For GaN (P4_2/mnm), we look for the share of Ga replaced by Al at which the lattice parameter c equals 3.145 Å within 0.004 Å. Each run uses MACE-MPA-0 in MACE. Our calculations admit no settings other than 0, 25, 50, 75 and 100 %.

At 0 %, the starting point, the calculation yields 3.200 Å.

An extreme setting starts the search, and its result exceeds the target. This leaves candidates on one side only. Among them, 25 % comes next and gives 3.179 Å.

From a linear estimate through the last two points, the target lies at about 65 %. At 75 %, the closest available setting, the calculation gives 3.144 Å.

With this value inside the tolerance, the search stops. It takes three runs in all.